**Step by step: choosing the biaxial strain in the (100) plane for a wanted volume per atom in AlIn2SbP2 (Imm2)**

Our goal was a volume per atom of 26.6 Å³, within 0.1 Å³, for AlIn2SbP2 (Imm2). The question was which biaxial strain in the (100) plane gave this, and we found out by calculation with PBEsol in the unnamed code. We restricted ourselves to -0.75, 0, +0.75 and +1.5 %, because no calculations could be carried out at any other setting.

We began with a run at −0.75 %, which gave 26.2 Å³. We were too low at this stage. Since stretching a crystal usually gives it more volume, we moved to 0 %, on the side that should correct this. That run gave 26.4 Å³. A linear estimate from the last two runs put the target near +0.75 %. We used +0.75 %, the closest setting we could take, and obtained 26.7 Å³. This was within the tolerance, so the search stopped here.